Calculations with PBE in VASP 6.6.1 are used to find the biaxial strain in the (001) plane that gives FeNi (P4/mmm) a volume per atom of 11.42 Å³, with a tolerance of 0.01 Å³. Runs are available at -0.5, 0, +0.5 and +1 % and at no intermediate or further settings.

The first run, at 0 %, gives 11.30 Å³. It is known that stretching a crystal usually gives it more volume. With the current value too low, this points to +0.5 % as the next setting. The run gave 11.36 Å³. A linear estimate from the last two results gives about +1.00 %. The closest setting that can be used is +1 %, and it gives 11.42 Å³. This meets the target within the tolerance. The search stops here, with three runs made in total.